# A search among crystals that contain arsenic for a given band gap

This search looks among 13 crystals that contain arsenic for one with a band gap of 0.35 eV, within 0.05 eV. Candidates are calculated one by one with PBE in PySCF. These calculations start from structures relaxed with a different method, PBEsol.

The table below gives the mean atomic mass of each candidate, which is already known.

```
candidate  structure  mean atomic mass (u)
Rh4AsP          R-3m                  86.3
Ga4BiAs3        Pmm2                  89.1
RuAs4            P-1                  80.2
Al2SbAs       Pmn2_1                  62.7
Al3As2P           Cm                  43.6
AlGaSbAs        P3m1                  73.3
Al3InAs4          Cm                  61.9
Al3InAsP3       Amm2                  45.5
InB3As4        P-43m                  55.9
In3As2P         Imm2                  87.5
B2AsN          P-4m2                  27.6
AlGaInAs3         Pm                  72.7
In6SbAs4P       P3m1                  95.1
```

For crystals that contain arsenic, earlier results link the mean atomic mass and the band gap. A higher mean atomic mass mostly means a smaller band gap. The choice of candidates follows this rule. The first candidate is In6SbAs4P. Its band gap comes out at 0.00 eV. This is too low, so the next candidate has a lower mean atomic mass: RuAs4, with 80.2 u. It gives 0.38 eV. The result is close enough to the target of 0.35 eV. This crystal is the answer, found after two runs.